For Pd (fcc) I look for the pressure at which the product of resistivity and mean free path comes to 3.90 ×10⁻¹⁶ Ω m², within 0.02 ×10⁻¹⁶ Ω m², using PBEsol calculations in FLEUR MaX-R8.1. The geometries used here come from an earlier relaxation with PBE, which is a different method. For this question I work with the settings 0, 5, 10 and 20 GPa only, because those are the ones at which a run can be done.

At 0 GPa I obtain 4.28 ×10⁻¹⁶ Ω m². My first run used a setting at one end of the range, and the value came out too high. That leaves settings on one side only, so I try 5 GPa next, which gives 4.15 ×10⁻¹⁶ Ω m². From a straight line through the two latest points I estimate about 14.6 GPa. So I run at 10 GPa, the nearest setting available, and find 4.07 ×10⁻¹⁶ Ω m². A straight line through the last two runs reaches the target at about 20.6 GPa. The nearest setting available is 20 GPa, which gives 3.91 ×10⁻¹⁶ Ω m². That is within the tolerance, so I stop here.